We determine, with PET-OMat-S calculations in UPET 0.3.1, the biaxial strain in the (10-10) plane that brings the in-plane stress of BN (wurtzite) to 19.17 GPa within 2.00 GPa. Calculations are available only at -2, -1, +1 and +2 %.

The first run, at +1 %, gives 9.30 GPa.

Given that more stretching needs more tensile stress and that the present value is too low, the next run uses +2 %. Its result is 17.90 GPa. The result lies within the tolerance, so the search stops here.